At which strain along [010] under uniaxial stress does the minimum direct gap of Al2InP3 (Pmm2) come to 2.200 eV, within 0.009 eV? We answer this with calculations using HSE06@PBE in GPAW. The geometries were not relaxed in this step, but earlier with r2SCAN. Calculations were possible only at 0, +1, +2 and +3 %.

We start at 0 %, which gives 2.246 eV. Because the starting setting was already at the edge of the range, a result that is too high leaves the search with only one direction to move in. Trying +1 % next gives 2.197 eV.

The result is within the tolerance, so the search is complete after two runs in total. Interpolation between the runs puts the point of exactly 2.200 eV at about +0.94 %.